### Search over strain along [010] under uniaxial stress for the volume per atom of FeNiPdPt (Pmmm)

For FeNiPdPt (Pmmm), the strain along [010] under uniaxial stress giving a volume per atom of 13.190 Å³, within 0.005 Å³, was sought. The runs used PBEsol in GPAW. Runs were available for -1, 0, +1 and +2 %, and only for these.

A first run was made at 0 %. It gave 13.117 Å³. The value so far was too low. Because stretching a crystal usually gives it more volume, the next run used +1 %, which gave 13.152 Å³. From the last two runs, a linear estimate placed the target near +2.1 %. Since +2 % was the closest available setting, it was used, giving 13.190 Å³. With 13.190 Å³ at +2 %, the target of 13.190 Å³ was met. In total, three runs were made.